Using r2SCAN in VASP 6.6.1, we searched for the pressure at which the volume per atom of TaRuPb2O6 (P4/mmm) came to 12.51 Å³, within 0.05 Å³. We were able to run the calculations at 0, 5, 10 and 15 GPa and at no other settings.

At 0 GPa, the first calculation gave 12.97 Å³.

At this point the value was too high. From physics, pressure lowers the volume per atom. Following this, 10 GPa was run next and gave 12.39 Å³.

The results at 0 GPa and 10 GPa were on either side of the target, so a run was made at 5 GPa in between. It gave 12.66 Å³.

No setting met the tolerance. Neighbouring settings 5 GPa and 10 GPa gave results on either side of 12.51 Å³, yet both were too far from it. Of the two, 10 GPa came closest with 12.39 Å³. Interpolating linearly between them gave an estimate of about 7.8 GPa.